This section determines, by PBE calculations in GPAW 26.7.0, the biaxial strain in the (010) plane that brings the volume per atom of Li2CdSnS4 (Pmn2_1) to 23.06 Å³ within 0.06 Å³. Only the settings -1.5, 0, +1.5 and +3 % can be computed.

Run 1: at 0 %, result 23.39 Å³. The current result is too high, and stretching a crystal usually gives it more volume. The search therefore moves to -1.5 %. Result: 23.03 Å³. The deviation from 23.06 Å³ is within the tolerance. The search is complete after two runs.